### Finding the biaxial strain in the (0001) plane that gives GaIn3Se2S2 (P3m1) a wanted volume per atom

Question: at what biaxial strain in the (0001) plane is the volume per atom of GaIn3Se2S2 (P3m1) equal to 25.32 Å³, within 0.09 Å³? Method: PBE+D3(BJ) calculations with GPAW. Only the settings -3.6, -2.4, -1.2 and 0 % are available for runs.

Start with 0 %: the result is 26.49 Å³.

So far the result is too high. We know that stretching a crystal usually gives it more volume, so we move to −2.4 % and get 25.59 Å³.

From the last two runs, a linear estimate puts the target at about −3.1 %. At −3.6 %, the nearest available setting, the result is 25.12 Å³.

Neither −3.6 % nor −2.4 % lands within the tolerance, although their results lie on either side of 25.32 Å³. Of the two, −3.6 % comes closest, with 25.12 Å³. Linear interpolation suggests the target would be met at about −3.1 %.